Exercise: find the strain along [001] under uniaxial stress for which the volume per atom of BaSrZr2O6 (Amm2) equals 15.13 Å³ to within 0.02 Å³. We use SevenNet-0, as implemented in SevenNet 0.13.0. The calculations are limited to the settings -2.4, -1.2, 0, +1.2 and +2.4 %.

At -2.4 %, the calculation gives 14.95 Å³. Physics helps here: stretching a crystal usually gives it more volume. The current value is too low. So we move to -1.2 %. Its result is 15.04 Å³. A linear estimate from the last two runs gives about 0.0 %. The nearest setting we can use is 0 %. There the value is 15.12 Å³. This is within the tolerance. The search ends here.